At which strain along [11-20] under uniaxial stress does the volume per atom of MgAl2C2 (P-3m1) reach 11.38 Å³, within 0.01 Å³? We answer this with PET-OMat-S calculations in UPET. Only the settings -3, -2, -1 and 0 % can be computed, and the search is restricted to them.

We start at 0 % and obtain 11.54 Å³.

Setting −2 % is tried next and gives 11.43 Å³. The choice follows from the last result being too high, since stretching a crystal usually gives it more volume.

Drawing a straight line through the last two points gives about −2.9 %. The nearest setting we can use, −3 %, yields 11.38 Å³.

The result is close enough to 11.38 Å³, and no further runs are needed.